Finding a wanted band gap among crystals that contain oxygen

This section searches 10 crystals that contain oxygen for a crystal with a band gap of 4.703 eV, allowing a deviation of 0.200 eV. Calculations with B3LYP in PySCF are carried out for one candidate after another. The crystal structures were relaxed beforehand with a different method, PBE. For all candidates, the mean atomic mass is available in advance, as shown below.

| candidate | structure | mean atomic mass (u) |
|---|---|---|
| SiGeO4 | F-43m | 27.45 |
| GeO2 | Fd-3m | 34.88 |
| SiO2 | Fd-3m | 20.03 |
| Ca3PbO | Pm-3m | 68.69 |
| PbTiO3 | cubic perovskite | 60.61 |
| PbTiO3 | P4mm | 60.61 |
| YTlSeO | Pmm2 | 97.06 |
| SnO2 | Fd-3m | 50.24 |
| ZnO | zinc blende | 40.69 |
| Ca3SnO | Pm-3m | 50.99 |

Earlier results for crystals that contain oxygen show that those with a higher mean atomic mass mostly have a smaller band gap. This guides the choice of candidates.

1. Starting with SiO2, the search obtains a band gap of 7.292 eV.
2. Because the last result is too high, the search moves to a crystal with a higher mean atomic mass, namely SnO2 (50.24 u). The result is 3.163 eV.
3. Drawing a straight line through the two most recent results points to a mean atomic mass near 38.97 u. Among the crystals left, ZnO, at 40.69 u, is nearest, and its result is 2.365 eV.
4. With ZnO, the result moves away from the target rather than toward it. The mean atomic mass is evidently not all that counts, and further candidates are needed. Because the last result is too low, the search moves to a crystal with a lower mean atomic mass, namely SiGeO4 (27.45 u). The result is 6.366 eV.
5. A linear estimate from the last two results suggests a mean atomic mass of roughly 32.95 u. The closest remaining candidate is GeO2 (34.88 u), which yields 4.571 eV.

This is close enough to the target of 4.703 eV, and the search among the crystals ends here.